### Searching films that contain silicon for a target work function

Here we go through 10 films that contain silicon, calculating the work function of one at a time with r2SCAN in the unnamed code, until one reaches 4.40 eV within 0.03 eV. Here are the mean nearest-neighbour distances of the candidates, from calculations done before.

| candidate | crystal structure | film | mean nearest-neighbour distance (Å) |
|---|---|---|---|
| PtSi(110) | Pnma | 9.1 Å | 2.3681 |
| NiSi2(311) | – | 15 Å, Si at the surface | 2.2909 |
| BaPtSi3(100) | I4mm | 6.6 Å | 2.6232 |
| Ni9Si16Sn2(311) | – | 15 Å, Sn at the surface | 2.2919 |
| WMoSi2Ge2(010) | Amm2 | 9.2 Å | 2.5342 |
| Ni9Si16Ge2(311) | – | 15 Å, Ge at the surface | 2.2895 |
| Al2Ni9Si16(311) | – | 15 Å, Al at the surface | 2.2839 |
| ThAu2Si2(100) | I4/mmm | 6.5 Å | 2.5969 |
| ThOsSi3(100) | I4mm | 6.3 Å | 2.4996 |
| TiSi(110) | Pnma | 6.3 Å | 2.4286 |

The choice is guided by a trend seen in earlier results for films that contain silicon: a larger mean nearest-neighbour distance mostly means a smaller work function. For NiSi2(311), the first candidate, the work function is 4.98 eV. This is too high, so we go to a crystal with a larger mean nearest-neighbour distance: ThOsSi3(100), whose mean nearest-neighbour distance is 2.4996 Å. It gives 4.14 eV. From the last two results, a linear estimate suggests a mean nearest-neighbour distance of about 2.4350 Å. We take TiSi(110), the nearest remaining crystal at 2.4286 Å, and get 4.01 eV. The result for TiSi(110) moved away from the target, against the rule of thumb. So the mean nearest-neighbour distance is not all that counts. We continue the search. We need a higher value, so we choose Ni9Si16Sn2(311) with its smaller mean nearest-neighbour distance of 2.2919 Å. It gives 4.40 eV. This crystal meets the target of 4.40 eV, so the search stops after four runs.